Suppose we need a crystal with a Young's modulus of 215.90 GPa, within 10.00 GPa, from a set of 12 crystals of the CsCl type. Calculations with PBEsol in VASP 6.6.1 are done for one candidate after another. For each candidate the mean nearest-neighbour distance is already known from earlier calculations. These values are collected below.

```
candidate  mean nearest-neighbour distance (Å)
TlAg                                      3.04
VW                                        2.64
CsBr                                      3.68
OsSi                                      2.54
RbI                                       3.77
ZnRh                                      2.58
LiLa                                      3.30
VMn                                       2.46
GdMg                                      3.27
LiZr                                      2.88
TaW                                       2.78
TiFe                                      2.52
```

For crystals of the CsCl type, a larger mean nearest-neighbour distance mostly goes with a lower Young's modulus, as earlier results show. We use this to choose among the candidates.

The first candidate is LiZr, and its Young's modulus comes out as 62.11 GPa.

The value lies below the target, so the next candidate should have a smaller mean nearest-neighbour distance. We choose VMn (2.46 Å) and obtain 328.63 GPa.

Joining the two most recent results by a straight line, the target should lie at a mean nearest-neighbour distance of roughly 2.64 Å. We therefore try VW (2.64 Å) and obtain 193.24 GPa.

From a linear estimate based on the last two candidates, a mean nearest-neighbour distance of about 2.61 Å should meet the target. The nearest remaining crystal is ZnRh, with 2.58 Å, and its result is 219.40 GPa.

This is the crystal we wanted, and the search ended after four runs.